Calculations with PBEsol, performed with Quantum ESPRESSO, are used to establish at which share of V replaced by Ti the density of states near the Fermi level of VCo2Sn (Heusler) comes to 1.020 states/eV per atom within 0.030 states/eV per atom. The settings open to calculation are restricted to 0, 25, 50, 75 and 100 %.

A first calculation is made at 100 %, giving 0.568 states/eV per atom. A value that is too low was obtained in the first run, which used the end point of the range of settings. The remaining settings all lie on one side of it, and 75 % is taken next. It gives 0.785 states/eV per atom. A linear estimate from the last two runs places the target at about 48 %. The run is therefore made at 50 %, the nearest available setting, and yields 0.926 states/eV per atom. From a straight line through the two most recent results, the target is expected at about 33 %. At 25 %, the closest setting available, 1.021 states/eV per atom is obtained. The tolerance is thereby met, and no further runs are needed.

For reference, the runs are summarised below in the sequence in which they were made.

| share replaced (%) | DOS within 0.4 eV of the Fermi level (states/eV per atom) |
|---|---|
| 100 | 0.568 |
| 75 | 0.785 |
| 50 | 0.926 |
| 25 | 1.021 |